The goal is to find, among 12 crystals that contain tantalum, one with a Young's modulus of 433.3 GPa to within 10.0 GPa. We compute the Young's modulus candidate by candidate, using PET-MAD-S 1.6 in UPET 0.3.1. From earlier calculations we already know the volume per atom of each candidate:

| candidate | volume per atom (Å³) |
|---|---|
| TaMo2N3 (R32) | 10.34 |
| Ta3W5 (Im-3m) | 16.62 |
| TaSi4Ge4C (Cm) | 19.29 |
| TaWC (P3m1) | 13.09 |
| TaNbC2 (P4/mmm) | 11.20 |
| TaNbW2Si6Ge2 (Pc) | 14.29 |
| TaV2 (cubic Laves) | 14.91 |
| TaB2 (P6/mmm) | 9.12 |
| TaIrSi2 (Pmn2_1) | 14.28 |
| Hf2TaNbN4 (P3m1) | 11.04 |
| Ta3WC4 (C2/c) | 10.91 |
| TaAgO3 (R-3c) | 12.03 |

Earlier results for crystals that contain tantalum show that those with a larger volume per atom mostly have a lower Young's modulus, so we use that to choose. Our first calculation is for TaSi4Ge4C, which comes to 98.0 GPa. The result lies below the target. The next candidate therefore has a smaller volume per atom, namely Hf2TaNbN4 at 11.04 Å³, and gives 436.3 GPa. That matches 433.3 GPa, so the search ends here after two runs.